Search over biaxial strain in the (001) plane for a chosen volume per atom of TiO2 (I4_1/amd)

At which biaxial strain in the (001) plane does the volume per atom of TiO2 (I4_1/amd) come to 11.60 Å³, within 0.02 Å³? This was answered with Buckingham calculations in LAMMPS 22 Jul 2025. Runs were possible only at -1, 0, +1 and +2 %.

At 0 %, the first run gave 11.34 Å³. The value so far was too low. Since stretching a crystal usually gives it more volume, the next run used +2 %, which gave 11.59 Å³. The tolerance was met at this point, and the search for 11.60 Å³ was complete.